The search covers 12 crystals of three elements, with the goal of a minimum direct gap of 5.3 eV to within 0.2 eV. Candidates are calculated one by one with PBE0@PBE as implemented in GPAW. The crystal structures were relaxed beforehand with a different method, PBE+D3(BJ).

The table lists each candidate together with its mean atomic mass, which is already known.

| candidate | mean atomic mass (u) |
|---|---|
| AlGaCl6 (C2) | 38.7 |
| Sn3Se4S2 (C2/m) | 81.8 |
| Ga5In3Se8 (Cm) | 82.8 |
| LiHO (P4/nmm) | 8.0 |
| HfNCl (Pmmn) | 76.0 |
| PtSnS4 (P2/m) | 73.7 |
| YAlO3 (P3m1) | 32.8 |
| BiClO (P4/nmm) | 86.8 |
| NaHS (R3m) | 18.7 |
| InSeBr (Pnma) | 91.2 |
| Sn2Se3S (Pm) | 84.4 |
| WMoS4 (P-3m1) | 68.0 |

In earlier results for crystals of three elements, those with a higher mean atomic mass mostly had a smaller minimum direct gap. The search relies on this trend when choosing candidates.

The search begins with Ga5In3Se8, and the calculation gives 1.8 eV.

The result lies below the target, so the search turns to YAlO3, whose mean atomic mass of 32.8 u is lower. Its calculated value is 5.4 eV.

This is close enough to the target of 5.3 eV, and the search among the crystals ends here.